Matching a wanted formation energy across crystals that contain zirconium

The task: find one of 11 crystals that contain zirconium whose formation energy is -2.71 eV/atom, within 0.10 eV/atom. We calculate candidates one by one with vdW-DF-C09 in SIESTA.

Earlier calculations give the mean nearest-neighbour distance of each candidate. The table lists them.

| candidate | mean nearest-neighbour distance (Å) |
|---|---|
| ZrAlN2 (P-3m1) | 2.1464 |
| ZrPtSe2S2 (C2/m) | 2.5068 |
| ZrNbPb2O6 (P4mm) | 2.1883 |
| Zr4Hf4C3N5 (Cm) | 2.2723 |
| ZrTi3N4 (Pm-3m) | 2.1635 |
| SrZrO3 (cubic perovskite) | 2.2411 |
| SrZrO2 (R3m) | 2.1397 |
| ZrO2 (P2_1/c) | 2.0850 |
| SrZr2SnO6 (P4/mmm) | 2.2361 |
| ZrWSe4 (P3m1) | 2.6211 |
| Zr5Al2C3 (R-3m) | 2.4315 |

The choice follows a trend from earlier results for crystals that contain zirconium: a larger mean nearest-neighbour distance mostly comes with a higher formation energy.

1. The search begins with ZrTi3N4, at a formation energy of -2.23 eV/atom.
2. Too high. ZrO2 has a smaller mean nearest-neighbour distance, 2.0850 Å. Its result is -3.76 eV/atom.
3. A straight line through the two latest results points to a mean nearest-neighbour distance near 2.1389 Å. The remaining candidate closest to this is SrZrO2 (2.1397 Å). The calculation yields -2.67 eV/atom.

This is the crystal we are looking for, so the search ends.